Locating a wanted change in volume per atom among chlorine-doped crystals

This section seeks, among 13 chlorine-doped crystals, a crystal whose change in volume per atom equals 0.931 % to within 0.100 %, with each candidate calculated in turn using PET-OMat-S as implemented in UPET. Previous calculations supply the distance to the site's neighbours of all candidates considered here, which are listed in the following table.

| candidate | crystal structure | defect | mean distance to neighbours (Å) |
|---|---|---|---|
| Na2Sr2CS | P-6 | Cl-doped, cell of 36 atoms | 3.20 |
| VAg3O4 | C2/c | Cl-doped, cell of 32 atoms | 2.29 |
| Cd2SO | Cmmm | Cl-doped, +0.5% biaxial strain in the (110) plane, cell of 32 atoms | 2.64 |
| KY2CuS4 | Cmcm | Cl-doped, cell of 32 atoms | 2.94 |
| Hf2TiCN2 | P3m1 | Cl-doped, cell of 24 atoms | 2.47 |
| HfTiN2 | P4/mmm | Cl-doped, +2% biaxial strain in the (001) plane, cell of 32 atoms | 2.44 |
| TiV2MoO10 | P4mm | Cl-doped, cell of 28 atoms | 2.42 |
| Zn2Cd2HgS5 | R3m | Cl-doped, cell of 30 atoms | 2.87 |
| CaTiGeO5 | C2/c | Cl-doped, cell of 32 atoms | 2.21 |
| ZnBeS2 | P3m1 | Cl-doped, −3% biaxial strain in the (0001) plane, cell of 36 atoms | 2.41 |
| CaS | R-3m | Cl-doped, +1.2% biaxial strain in the (111) plane, cell of 32 atoms | 2.97 |
| CoSbS | P2_13 | Cl-doped, cell of 24 atoms | 2.49 |
| GeSnO4 | Cmmm | Cl-doped, cell of 24 atoms | 2.38 |

Among chlorine-doped crystals, a larger distance to the site's neighbours has mostly gone together with a smaller change in volume per atom in earlier results, which provides a guide for the search.

The first candidate is Cl-doped CaTiGeO5, and its change in volume per atom is calculated to be 3.341 %. The result lies above the target, so the next candidate should have a larger distance to the site's neighbours. This is Cl-doped CoSbS, whose distance to the site's neighbours is 2.49 Å, and it yields 1.112 %. The result is too high, so a candidate with a larger distance to the site's neighbours is needed, and Cl-doped Cd2SO, at 2.64 Å, gives 0.955 %. The search therefore ends with this crystal, which matches the target of 0.931 % after three runs.